This section describes a search for the strain along [001] under uniaxial stress at which the calculated volume per atom of ScPt3 (Cu3Au type) equals 15.704 Å³ within 0.010 Å³. All runs used PBEsol as implemented in VASP. Runs are available at 0, +1.5, +3 and +4.5 % and at no other settings.

The first run, at 0 %, gives 15.444 Å³.

Because stretching a crystal usually gives it more volume, a result that is too low points towards +3 %. The calculation at that setting gives 15.603 Å³.

A linear estimate based on the last two points places the target near +4.9 %. We therefore ran at +4.5 %, the closest setting available, and obtained 15.698 Å³.

This lies within the tolerance, and the search ends here.